Locating the biaxial strain in the (001) plane at which Ni3Cu3Sn2 (Pm) attains a prescribed density

We ask what biaxial strain in the (001) plane brings the density of Ni3Cu3Sn2 (Pm) to 8.905 g/cm³, allowing a deviation of 0.030 g/cm³. The answer is sought through calculations with PET-OMat-S in UPET. Only the settings -3, -1.5, 0, +1.5 and +3 % are open to calculation, which means that the value in question has to be located within this fixed set.

A first calculation at 0 % yields 9.240 g/cm³. It is known that stretching a crystal usually lowers its density. With the current value too high, this fixes the side on which the search must continue, and the run with +3 % returned 8.925 g/cm³. That is close enough to 8.905 g/cm³, so no further run is needed.